Tuning the mean nearest-neighbour distance of BPO4 (I-4) by pressure

The question is at which pressure the mean nearest-neighbour distance of BPO4 (I-4) reaches 1.4763 Å, within 0.0008 Å. We answer it with PBEsol calculations in SIESTA. Each run must use one of the settings 0, 4, 8 and 16 GPa. Other settings are not available.

The starting point is 4 GPa, with a result of 1.4800 Å. Known from physics: pressure usually brings the atoms closer together. With the current value too high, the search moves to 16 GPa and obtains 1.4689 Å.

Drawing a straight line through the last two results, we expect the target near 8.0 GPa. The closest setting we can use is 8 GPa. It gives 1.4758 Å. This lies within the tolerance around the target of 1.4763 Å, so the search ends after three runs.